The Young's modulus across crystals of space group C2/m and the search for a target value

Using SevenNet-l3i5 in SevenNet, we calculate the Young's modulus of 15 crystals of space group C2/m one by one until a value of 182.0 GPa, within 10.0 GPa, is found.

The volume per atom of each candidate is known from earlier calculations and is listed in the following table.

```
candidate   volume per atom (Å³)
Ti2TaVC4                    10.2
HfGa6W                      16.2
CoNi2Sn2S2                  16.4
Bi8TeSe3O8                  19.5
Ca2ZrTeO6                   13.9
HfRuSn2O6                   13.1
CoPd2Rh                     14.3
HfTiN2                      10.8
Ca2AuO3                     14.4
Li2MgGeO4                    9.2
CoNi2Rh                     11.7
Mg2Si2GeO8                  10.8
Cd5SeS4                     21.5
Co2NiSn2S2                  16.0
Ca2AgO3                     14.0
```

For crystals of space group C2/m, earlier results indicate that the Young's modulus is mostly lower when the volume per atom is larger. The search makes use of this.

1. The search begins with HfGa6W. Its Young's modulus is 57.6 GPa.
2. The result lies below the target. Moving to a smaller volume per atom, we calculate CoNi2Rh (volume per atom 11.7 Å³) and find 262.6 GPa.
3. The value exceeds the target, so we turn to a larger volume per atom and calculate CoPd2Rh (14.3 Å³), which yields 179.5 GPa.

This crystal is therefore the one that was sought, and the search ends after three runs.